To find the share of Ti replaced by Cr that brings the volume per atom of TiN (rock salt) to 9.532 Å³ (within 0.020 Å³), I ran a series of r2SCAN calculations with VASP. For this one, runs can be done at 0, 25, 50, 75 and 100 % and nowhere in between.

Starting at 75 %, the run gives 9.211 Å³. This falls short of the target. To find out which way to move, the next run is at 50 %, and it comes out at 9.275 Å³.

That step went the right way but not far enough, so the next run is further on, at 0 %. It gives 9.528 Å³. The result is within the tolerance around the target, which ends the search after three runs.

For reference, here are all the runs described above, in the order they were made:

| share replaced (%) | volume per atom (Å³) |
|---|---|
| 75 | 9.211 |
| 50 | 9.275 |
| 0 | 9.528 |